Target: a density of 2.6 g/cm³, give or take 0.5 g/cm³. Candidates: 15 crystals of space group Pm-3m. Method: revPBE in VASP 6.6.1, one crystal per run. The table lists the known mean atomic mass of each candidate.

| candidate | mean atomic mass (u) |
|---|---|
| Ti | 48 |
| Hf | 178 |
| Ga | 70 |
| Rb | 85 |
| Zn | 65 |
| Ta | 181 |
| Pt | 195 |
| Na | 23 |
| Sr3SnO | 80 |
| Rh | 103 |
| Cs | 133 |
| Nb | 93 |
| Tl | 204 |
| In | 115 |
| Mg | 24 |

Earlier results on crystals of space group Pm-3m link the two properties. Where the mean atomic mass is higher, the density is mostly higher as well, and this guides which candidate to try. We start with Pt, which gives 17.7 g/cm³. Above target. Next is Na, with a lower mean atomic mass of 23 u. Result: 0.9 g/cm³. A straight line through the last two results puts the target at a mean atomic mass of about 40 u. Of the candidates left, Ti comes nearest, at 48 u, and gives 4.2 g/cm³. Linear estimate from the last two results: a mean atomic mass of about 36 u. The closest remaining candidate is Mg (24 u). Result: 1.4 g/cm³. After four runs, the search ends without a match. The rule behind the search, together with the results, puts the mean atomic mass of the wanted crystal between 24 u and 48 u, and no candidate we have not yet tried lies in that interval. The nearest result was for Mg, with 1.4 g/cm³.